Question: at what pressure is the lattice parameter a of CsLaTi2S6 (P-6m2) equal to 6.66 Å, within 0.01 Å? Method: PET-OMat-S calculations with UPET 0.3.1. Keep in mind that runs can be done at 0, 1.5, 3 and 4.5 GPa and nowhere in between.

The search begins at 3 GPa, which gives 6.60 Å. Because pressure usually shortens the lattice parameters, a value that is too low points to 1.5 GPa. That run gives 6.66 Å. That is close enough to 6.66 Å, so we stop.